**Screening crystals of four elements by their elastic constant C11**

We are looking for a crystal among 14 crystals of four elements whose elastic constant C11 is 117.99 GPa to within 20.00 GPa. The elastic constant C11 is calculated for one candidate after another, using SevenNet-l3i5 in SevenNet.

Before starting, it helps to look at the mean nearest-neighbour distance of the candidates, which earlier calculations have already provided.

| candidate | structure | mean nearest-neighbour distance (Å) |
|---|---|---|
| TiTaAl5Co | P4/mmm | 2.71 |
| TiTa2Mo2C5 | I4/mmm | 2.16 |
| LiNb4O5F | P4/mmm | 2.17 |
| Ti3V3Al2C4 | P3m1 | 2.17 |
| Mg2GeSnSe6 | R3 | 2.63 |
| TiMnPb2O6 | P4/mmm | 2.12 |
| Sr2ReGeO6 | P-3m1 | 2.12 |
| Al2Cd4AuIr | R3m | 2.72 |
| ZrHfSiN3 | P3m1 | 2.09 |
| Mn2CdNi4Si | R-3m | 2.42 |
| YAgTeS | R3m | 2.84 |
| ZrHfSiC | R3m | 2.43 |
| Ta2VCN2 | P3m1 | 2.17 |
| Al3Ga2Sb2P3 | R3m | 2.44 |

For crystals of four elements, earlier results show that the mean nearest-neighbour distance and the elastic constant C11 mostly move in opposite directions, so that a larger mean nearest-neighbour distance goes with a lower elastic constant C11. We used this trend to pick the next candidate.

We begin the search with TiMnPb2O6 and obtain an elastic constant C11 of 235.49 GPa. That lies above the target, so we move to Mn2CdNi4Si, which has a larger mean nearest-neighbour distance of 2.42 Å. The calculation gives 214.86 GPa. We need to bring the value down, so the next crystal should have a larger mean nearest-neighbour distance. We pick Mg2GeSnSe6 (2.63 Å) and get 83.53 GPa. This is too low, so we next take a crystal with a smaller mean nearest-neighbour distance: Al3Ga2Sb2P3, whose mean nearest-neighbour distance is 2.44 Å. It gives 108.50 GPa. This crystal fulfils the target of 117.99 GPa. It is the one we were looking for, found after four runs.